Candidate by candidate, r2SCAN+D4 calculations in the unnamed plane-wave code test 13 crystals that contain gallium for an effective electron mass within 0.01 mₑ of 0.26 mₑ.

The table below shows the band gap of every candidate, taken from earlier calculations.

```
candidate          band gap (eV)
GaIn3Cd2O8 (R-3m)            1.6
Al2Ga3As4P (R3m)             1.4
AlGa3O6 (R3)                 4.3
Ga2AsP (P2_1/m)              0.7
ZnGa2CdCu2S6 (P1)            0.9
Ga4TeSe2S (P3m1)             1.1
AlGaTe5 (I-4)                1.5
Al4GaAsP4 (R3m)              1.7
MgZnGaAgS4 (I-4)             2.5
MgAlGaSe4 (I-4)              3.0
GaAuS2 (I-42d)               0.4
Be2GaCuS4 (I-42m)            2.5
GaInS2 (P6_3mc)              1.5
```

In earlier results for crystals that contain gallium, candidates whose band gap is larger mostly have an effective electron mass that is larger. This guides which one the search tries. The first candidate is GaIn3Cd2O8, and its effective electron mass comes out at 0.20 mₑ. Since the value lies below the target, we choose MgZnGaAgS4 for its larger band gap, 2.5 eV. Its result is 0.22 mₑ. A straight line through the last two results puts the target at a band gap of about 4.3 eV. Of the remaining candidates, AlGa3O6 comes nearest with 4.3 eV, and it gives 0.30 mₑ. The last two results, joined by a straight line, suggest a band gap of about 3.4 eV. Among those left, MgAlGaSe4 (3.0 eV) fits best. Its result is 0.24 mₑ. Here the trail runs out. To reach 0.26 mₑ, the crystal should have a band gap between 3.0 eV and 4.3 eV, judging by the results so far and the rule that steers the search. None of the remaining candidates lies in that range. The nearest result comes from MgAlGaSe4, which reaches 0.24 mₑ.